**Na (bcc): adjusting pressure to reach a chosen mean nearest-neighbour distance**

At which pressure does the mean nearest-neighbour distance of Na (bcc) come to 3.28 Å, within 0.03 Å? We answer this with PET-OMAD-S runs in UPET. The only settings we can calculate are 0, 2, 4, 6 and 8 GPa.

We begin with 0 GPa, which yields 3.61 Å. We know that pressure usually brings the atoms closer together. With the value too high, the next setting is 2 GPa, and it returns 3.40 Å.

A straight line through the last two runs reaches the target at about 3.1 GPa. The nearest available setting is 4 GPa, and it gives 3.27 Å. That lies close enough to 3.28 Å, and the search ends after three runs.